## The effective hole mass of crystals of three elements: a screening

This search goes through 11 crystals of three elements to find an effective hole mass of 0.298 mₑ, within 0.040 mₑ. We calculate the effective hole mass with PBE+D3 in VASP 6.6.1 for one crystal at a time. The table below lists the band gap of every candidate, taken from earlier calculations.

```
candidate  structure  band gap (eV)
LiSbSe2         R-3m            0.6
Na3IO          Pm-3m            2.1
Ga4AsP3         Amm2            1.2
Mg4ZnO5         Immm            3.3
Sr2HgP2         Ibam            0.4
ZnCd3Se4       P-43m            0.7
SiGeS4           I-4            2.2
Sr2CdP2         Ibam            1.0
Ga3InS4         P3m1            1.2
Sr2ZnP2         Ibam            0.8
Al2SeS         P-6m2            1.3
```

To choose among the candidates, the search uses what earlier results show for crystals of three elements, namely that a larger band gap mostly comes with a larger effective hole mass.

A first calculation for SiGeS4 yields 1.262 mₑ. A smaller band gap should bring the value down, so we try Sr2ZnP2 (0.8 eV) and find 0.413 mₑ. A linear estimate from the last two results points to a band gap near 0.6 eV. The closest remaining candidate is LiSbSe2 (0.6 eV), which yields 0.693 mₑ. With LiSbSe2, the result departs from the target despite the rule of thumb, so the band gap alone does not settle it. A smaller band gap should bring the value down, so we try Sr2HgP2 (0.4 eV) and find 0.308 mₑ. This value meets the target of 0.298 mₑ, so the search has found its crystal.